We look for the strain along [100] under uniaxial stress that gives Nb2Cr2CN (P4mm) a uniaxial stress of 6.062 GPa, within 1.000 GPa. Each run is a PBEsol calculation in VASP. Runs were possible at a fixed set of settings only. These were -3, -1.5, +1.5 and +3 %.

A first calculation at +3 % gives 11.643 GPa. It is known that more stretching needs more tensile stress. With the value too high, the search turns to +1.5 %. The result there is 6.256 GPa. That meets the target of 6.062 GPa, so the search is over.